**Minimum direct gap of GaSe (P6_3mc) as a function of strain along [11-20] under uniaxial stress**

The minimum direct gap of GaSe (P6_3mc) depends on the strain along [11-20] under uniaxial stress. The setting at which it reaches 1.42 eV, within 0.01 eV, is located here by calculations with r2SCAN+D3(BJ) in GPAW. Only the settings -0.5, 0, +0.5 and +1 % are accessible to calculation.

At 0 %, the starting point, the result is 1.46 eV. As the result is too high and its dependence on the setting is not yet known, a second run is carried out at +1 %. The value obtained is 1.37 eV. On a linear estimate from the preceding two runs, the target should be met near +0.44 %. The next run is at +0.5 %, the nearest setting available, and gives 1.42 eV. The result is thus close enough to the target, and the search is complete after three runs.